## Screening crystals that contain yttrium for a target density

I was looking for one among 15 crystals that contain yttrium with a density of 5.669 g/cm³, to within 0.200 g/cm³. Each candidate was calculated in turn in UPET using PET-MAD-S 1.6.

I already had the mean atomic mass for all candidates:

```
candidate,structure,mean atomic mass (u)
LaYO3,P-3m1,55
YHfCu2Si4,P4mm,63
YGa2N3,P-3m1,45
Y2CoAgSb2,R3m,98
YHfC2,R-3m,73
YSc3GaN5,R3m,36
YSc2AlN4,C2/m,33
Y3ScCu4,Im-3m,71
Y2GaBSb4,Pm,93
YNbO4,C2/c,41
Y3Al3Ga2N8,P3m1,37
YScAl3GaN6,C2,31
YRh2Si2,I4/mmm,70
YAu,CsCl type,143
Y3Ge2F,P-4m2,72
```

Earlier results for crystals that contain yttrium showed that those with a higher mean atomic mass mostly had a higher density, so I used that to guide the choice. The search began with YSc3GaN5, for which I got 5.241 g/cm³. The result was below the target, so the next candidate needed a higher mean atomic mass. I chose YNbO4 (41 u), which gave 5.521 g/cm³. The result was within the tolerance, so the search among the crystals ended here after two runs.